This search finds the biaxial strain in the (001) plane that brings the volume per atom of AlFe7 (I4/mmm) to 11.264 Å³, with a tolerance of 0.030 Å³. All runs were done with PBEsol in VASP 6.6.1. Only the settings 0, +1.2, +2.4 and +3.6 % can be used here, so any value in between has to be judged from these runs.

At 0 %, the result is 11.068 Å³. At this point the result is too low. It is known that stretching a crystal usually gives it more volume. Following that, the next run uses +1.2 %, and the value there is 11.182 Å³. A linear estimate from the last two runs puts the target near +2.1 %. We run at +2.4 %, the closest available setting, and get 11.323 Å³. Neither +1.2 % nor +2.4 % gives a result within the tolerance, although the target of 11.264 Å³ falls between them and no setting lies in between. The nearer one is +2.4 %, with 11.323 Å³. Linear interpolation suggests the target would be reached at about +1.9 %.